Tuning the minimum direct gap of SiGe5N8 (Pm) by biaxial strain in the (001) plane

The aim was to find the biaxial strain in the (001) plane at which SiGe5N8 (Pm) attained a minimum direct gap of 1.912 eV within 0.020 eV. Calculations were performed with PBE in CP2K. Only the settings 0, +1, +2 and +3 % were available for the calculations.

A first calculation was performed at 0 % and yielded 2.179 eV. With the first result too high at an end of the available range, all remaining candidates lay on a single side. +1 % was tried next and gave 2.059 eV. A linear estimate based on the last two runs gave about +2.2 %, and the next calculation was made at the nearest setting, +2 %. It gave 1.925 eV. The result was accordingly accepted as matching the target of 1.912 eV, and the search was stopped.